Which of 12 crystals of two elements has a mean nearest-neighbour distance of 3.337 Å, to within 0.040 Å? Each candidate is calculated in turn with MACE-MPA-0 in MACE 0.3.16. Each candidate's mean atomic mass is available beforehand and is given in the table.

| candidate | mean atomic mass (u) |
|---|---|
| Ru2Si5 (P4/mmm) | 49 |
| TaAg3 (Cu3Au type) | 126 |
| BaPb5 (P6/mmm) | 196 |
| MoPb2 (P6_422) | 170 |
| RuB2 (Pmmn) | 41 |
| Re3Mo (P6_3/mmc) | 164 |
| Hf2Pd (I4/mmm) | 154 |
| VO2 (P2_1/c) | 28 |
| InC (P6_3/mmc) | 63 |
| Nb3Mo (Cmcm) | 94 |
| CaGe2 (Cmmm) | 62 |
| FeNi2 (I4/mmm) | 58 |

Earlier results for crystals of two elements show that those with a higher mean atomic mass mostly have a larger mean nearest-neighbour distance, which guides the choice of candidate. Starting with Hf2Pd, the result is 2.891 Å. The value is below the target. The next candidate has a higher mean atomic mass: MoPb2, at 170 u, which gives 2.988 Å. The result falls short of the target, so a crystal with a higher mean atomic mass is needed. BaPb5, with 196 u, gives 3.340 Å. This is the crystal being sought, so the search ends here.